## Dependence of the volume per atom of Si3Ge5 (P3m1) on strain along [0001] under uniaxial stress

Target: a volume per atom of 21.29 Å³ ± 0.02 Å³ for Si3Ge5 (P3m1). Parameter varied: strain along [0001] under uniaxial stress. Method: PBEsol, GPAW. No setting other than -3.6, -2.4, -1.2 and 0 % can be used in the runs.

An initial run at 0 % returns 21.77 Å³.

The current result is too high. It is known that stretching a crystal usually gives it more volume, so the search moves to -1.2 %, where the value is 21.59 Å³.

The last two runs, joined by a straight line, place the target at about -3.2 %. At -3.6 %, the nearest setting available, the result is 21.29 Å³.

This is within the tolerance, and the search ends.

All calculations performed are summarised in the following table, in chronological order.

```
strain (%)  volume per atom (Å³)
0                          21.77
-1.2                       21.59
-3.6                       21.29
```